The aim here is to find the strain along [0001] under uniaxial stress that gives ZnS (R3m) a volume per atom of 19.559 Å³ within 0.008 Å³. All calculations were done with CHGNet 0.3.0+D3(BJ) in the chgnet package. Only -1, 0, +1 and +2 % can be used as settings.

The first run, at -1 %, gives 19.513 Å³. The value so far is too low. Since stretching a crystal usually gives it more volume, I moved to +1 %, which gave 19.614 Å³. A straight line through the last two runs reaches the target at about -0.1 %. The nearest available setting is 0 %, which gives 19.556 Å³. This falls within the tolerance, which ends the search after three runs.